**Selecting from crystals that contain zirconium by maximum zone-centre phonon frequency without LO shift**

Task: among 8 crystals that contain zirconium, find one whose maximum zone-centre phonon frequency without LO shift is 757.99 cm⁻¹, within 6.00 cm⁻¹. Candidates are computed one after another. We use PBE+U in the unnamed code. Each candidate's volume per atom was calculated before. The values are listed here.

```
candidate,volume per atom (Å³)
Zr2TiSiO8 (Cmm2),11.14
Zr2HfSiO8 (Cmm2),11.65
KLaZrTiO6 (P2/m),13.31
ZrHfO4 (P-4m2),11.47
ZrTi2Pb3O9 (P4/mmm),13.32
Sr2ZrNbO6 (P4/mmm),13.97
Li2ZrWO6 (P4/m),11.91
La2ZrPbO6 (R-3),16.79
```

Earlier results for crystals that contain zirconium show a pattern. Those with a larger volume per atom mostly have a lower maximum zone-centre phonon frequency without LO shift. This guides the choice.

The first candidate is Li2ZrWO6. Its maximum zone-centre phonon frequency without LO shift comes out as 851.37 cm⁻¹.

The result lies above the target. So we move to a larger volume per atom. ZrTi2Pb3O9, with 13.32 Å³, gives 706.18 cm⁻¹.

A straight line through the last two results puts the target at a volume per atom of about 12.82 Å³. Among those left, KLaZrTiO6 comes nearest, at 13.31 Å³. It gives 765.72 cm⁻¹.

The search is complete, with no crystal found. The bounds on the volume per atom are 13.31 Å³ and 13.32 Å³. They come from the results so far together with the guiding rule. Every untried candidate lies outside them. The closest result belongs to KLaZrTiO6, at 765.72 cm⁻¹.